To find the strain along [100] under uniaxial stress at which the minimum direct gap of BiBrO (P4/nmm) comes to 2.18 eV, give or take 0.01 eV, I did a series of LDA runs in FLEUR. I used structures that had already been relaxed with r2SCAN+D3(BJ). The only settings available for runs are -0.75, 0, +0.75 and +1.5 %.

I started at 0 %, which gives 2.21 eV. Too high so far. With only one point the direction is unclear, so the second run is at -0.75 %, giving 2.24 eV. Drawing a straight line through the last two results puts the target near +0.75 %. So next is +0.75 %, giving 2.18 eV. That is within the tolerance, so the search ends here.